### Finding a chosen electronic permittivity in one of the crystals of four elements

Which of 9 crystals of four elements has an electronic permittivity of 4.6, within 0.2? The electronic permittivity is calculated for one candidate at a time, with PBE in Quantum ESPRESSO.

Table of band gaps, one per candidate, from earlier calculations:

| candidate | structure | band gap (eV) |
|---|---|---|
| NaLiPtH4 | I-4m2 | 2.189 |
| CaMgAsI | Pmm2 | 1.062 |
| RbKCa2F6 | Fm-3m | 6.279 |
| YScAlN3 | P3m1 | 0.378 |
| K2CaC2O6 | R-3m | 4.386 |
| Ba2HfTiO6 | Amm2 | 2.874 |
| RbCa4AsO3 | P-6m2 | 1.339 |
| Cs2Na2TeS | P4mm | 2.038 |
| LaAgSO | P4/nmm | 1.336 |

The search relies on earlier results for crystals of four elements. In these, the electronic permittivity is mostly lower where the band gap is larger. Candidate 1 is RbKCa2F6. The calculated electronic permittivity is 2.1. That is too low. Next comes a crystal with a smaller band gap: K2CaC2O6, at 4.386 eV. It gives 2.5. The result is below the target. Ba2HfTiO6 has a smaller band gap (2.874 eV) and is tried next. It gives 4.9. Search ended without a match. From the results so far and the search rule, the wanted crystal should have a band gap between 2.874 eV and 4.386 eV. No untried candidate has a band gap in that range. Closest result: Ba2HfTiO6, at 4.9.